The question is at which pressure the minimum direct gap of AlN (rock salt) reaches 8.01 eV, within 0.02 eV. Calculations with PBE0+D3(BJ) in the unnamed code answer it. All structures used here had previously been relaxed with PBEsol. Calculations are available only at 0, 1.5, 3 and 6 GPa.

The first run, at 0 GPa, gives 7.93 eV.

The first run, at the extreme end of the available settings, gives a value below the target, so only the settings on one side remain. The next is 1.5 GPa, which gives 8.01 eV. The search thus ends after two runs, the target of 8.01 eV being met within the tolerance.